This section finds the biaxial strain in its plane at which the maximum atomic spin moment of V2SeS3 (single layer) comes to 1.121 μB, within 0.004 μB, using calculations with r2SCAN+rVV10 in VASP. All structures used here had previously been relaxed with r2SCAN. Calculations are available only at 0, +1, +2 and +4 %.

The search begins at +4 %, which gives 1.161 μB.
At the first setting, which lies at the edge of the range, the value was too high. The search continues on the only side left, with +2 %, and the result is 1.119 μB.
The result is within the tolerance, and with that the search is complete after two runs.